### Finding the thickness of a film with (11-20) faces that gives Be3CdTe2S2 (R3m) a wanted mean nearest-neighbour distance

The task: find the thickness of a film with (11-20) faces at which Be3CdTe2S2 (R3m) has a mean nearest-neighbour distance of 2.201 Å, to within 0.002 Å. Each run is a PBE calculation in the unnamed code. The choice is limited to 3.9, 5.9, 7.8 and 9.8 Å, the only settings at which runs can be made.

A first run at 9.8 Å gives 2.249 Å.

The first result, taken at an end of the range, was too high. That leaves settings on one side only, so we go on with 7.8 Å, which yields 2.240 Å.

Right direction, but not far enough. The next run, at 5.9 Å, gives 2.233 Å.

The result moved toward the target but did not reach it. Going further, to 3.9 Å, gives 2.200 Å.

This is within the tolerance, so the search stops here.